# Search for the share of Mg replaced by Zn at which MgTe (zinc blende) reaches a target band gap

It is to be determined at which share of Mg replaced by Zn the band gap of MgTe (zinc blende) reaches 1.8 eV, within 0.1 eV. This is answered by calculations with PBE in FLEUR MaX-R8.1. Calculations can be performed only at 0, 25, 50, 75 and 100 %.

At 50 %, a value of 1.5 eV is obtained in the first run. The value obtained so far lies below the target. To determine the direction in which to proceed, a run at 75 % is added, and 1.2 eV is obtained.

A linear estimate places the target at about 25 %. Since 25 % is the nearest setting available, the next run is made there, with a result of 1.8 eV. This result is accepted as within the tolerance, and the search is concluded.